This search seeks the biaxial strain in the (001) plane for which TiSi (Pnma) has a mean nearest-neighbour distance of 2.480 Å, with a tolerance of 0.001 Å. Each run is a PET-MAD-S 1.6 calculation performed in UPET 0.3.1. Within this study, a crystal can be evaluated at 0, +0.75, +1.5 and +2.25 % only.

At 0 %, the initial calculation yields 2.472 Å.

The result up to this point is too low. Given that stretching a crystal usually moves its atoms apart, the setting +0.75 % is examined next. It gives 2.476 Å.

The last two results, joined by a straight line, point to about +1.50 %. Calculation at the nearest available setting, +1.5 %, returns 2.480 Å.

This value satisfies the tolerance, and the search therefore ends.